We searched 10 crystals that contain aluminium for one with a band gap of 1.943 eV (within 0.100 eV). Candidates were calculated one after another with r2SCAN+rVV10 in VASP. Structure relaxation had been done in advance, with PBE.

The candidates and their already known mean atomic masses were as follows.

```
candidate     structure  mean atomic mass (u)
Al6AsP5            Pmm2                    33
SrZrAl4Pd4         P4mm                    71
AlBN2                Cm                    16
AlGa4P5             R3m                    46
AlGa2InAs2N2       P3m1                    57
YAlGa2N4             Pm                    39
AlGa2N3            P3m1                    35
LuAlGa2O6            R3                    44
LuAl2GaS6            R3                    49
Al2GaInN4         I-42m                    37
```

The choice followed earlier results for crystals that contain aluminium, in which a higher mean atomic mass was mostly accompanied by a smaller band gap. The search began with Al2GaInN4. Its band gap was 2.205 eV. The value was above the target. We moved to a higher mean atomic mass and took YAlGa2N4 (39 u), which gave 1.964 eV. This was the crystal we were looking for, so the search ended after two runs.